The aim is a band gap of 1.6 eV (within 0.1 eV) among 12 crystals of space group Imm2. SCAN calculations in GPAW treat one candidate at a time. Before the present calculations, each structure was relaxed with r2SCAN. Known values of mean atomic mass for all candidates are given in the following table.

\begin{tabular}{lr}
\hline
candidate & mean atomic mass (u) \\
\hline
Ti2SiSnO8 & 31 \\
In5Sb3P2 & 100 \\
Hf2Ti2NbC5 & 61 \\
B3AsP2 & 28 \\
Hf2SiSnO8 & 53 \\
Ge2Sn & 88 \\
Al5P4N & 27 \\
Al2InAsP2 & 51 \\
SiGe2SnO8 & 35 \\
ZrSi2Ge2C & 51 \\
AlGaInAs3 & 73 \\
Al2InAs2P & 58 \\
\hline
\end{tabular}

Among crystals of space group Imm2, a higher mean atomic mass has mostly gone with a smaller band gap in earlier results. The choice of candidates follows this trend.

The calculation for AlGaInAs3 comes first and returns 0.8 eV. Since the value is too low, Al2InAs2P is tried next, having a lower mean atomic mass of 58 u. It yields 1.6 eV. This crystal is the one sought, and the search ends after two runs.